### Identification of a crystal with a specified transverse speed of sound among crystals of space group R-3m that contain palladium

A transverse speed of sound of 2.491 km/s, within 0.030 km/s, is the target of this search among 13 crystals of space group R-3m that contain palladium. For each candidate, the transverse speed of sound is obtained from a separate EAM calculation in LAMMPS 22 Jul 2025.

For each candidate, the mean nearest-neighbour distance obtained in earlier calculations is shown below.

| candidate | mean nearest-neighbour distance (Å) |
|---|---|
| Fe4Pd | 2.4699 |
| Fe4Pd3 | 2.5901 |
| FePd4 | 2.6731 |
| PdPt3 | 2.7545 |
| Co4AgPd3 | 2.6582 |
| Ni2PdPt | 2.6011 |
| Pd5Pt3 | 2.7409 |
| Co2NiPd | 2.5197 |
| Ni3Pd | 2.5105 |
| Co4Ag3Pd | 2.6962 |
| AuPd4 | 2.7540 |
| CoNi3Pd4 | 2.6378 |
| FePd | 2.6484 |

In earlier results for crystals of space group R-3m that contain palladium, the transverse speed of sound is mostly lower when the mean nearest-neighbour distance is larger. The selection of candidates is based on this.

The calculation of Fe4Pd3 is carried out first and gives 2.260 km/s. This result is below the target, so a crystal with a smaller mean nearest-neighbour distance is taken next: Ni3Pd, whose mean nearest-neighbour distance is 2.5105 Å. It gives 2.479 km/s. The target is thereby met within the tolerance, and this crystal is taken as the one looked for.